# Biaxial strain in the (001) plane and the volume per atom of Ba2CaTi3O9 (Amm2)

Search for the biaxial strain in the (001) plane that brings the volume per atom of Ba2CaTi3O9 (Amm2) to 12.70 Å³, within 0.03 Å³. The values are calculated with MACE-MPA-0+D3(BJ) in MACE. The calculations can be done at -1.5, -0.75, 0, +0.75 and +1.5 % and at no other setting.

At 0 %, the first run gives 12.56 Å³. Because stretching a crystal usually gives it more volume and the current value is too low, the next setting to try is +1.5 %. This yields 12.83 Å³. From the last two runs, a straight line puts the target at about +0.78 %. At +0.75 % the value is 12.70 Å³. That meets the tolerance, and the search stops after three runs.

The following table gives each run in the order it was made.

| strain (%) | volume per atom (Å³) |
|---|---|
| 0 | 12.56 |
| 1.5 | 12.83 |
| 0.75 | 12.70 |